This example shows how to search for the pressure that brings the lattice parameter a of TaVSiC (R3m) to 3.0254 Å, within 0.0050 Å. Each run is a PBE calculation in GPAW. You cannot pick any setting you like, though. A run can be carried out at 0, 5, 10 and 15 GPa only.

Our first calculation is at 0 GPa. The result is 3.0404 Å.

At the moment the value is too high. It helps to recall that pressure usually shortens the lattice parameters. Following this, we choose 5 GPa, and the result is 3.0130 Å.

The search stops here without a setting that works. For 0 GPa and 5 GPa, which sit side by side among the available settings, the results lie either side of 3.0254 Å but both fall outside the tolerance. The better of the two is 5 GPa, at 3.0130 Å. A straight line between them crosses the target at about 2.7 GPa.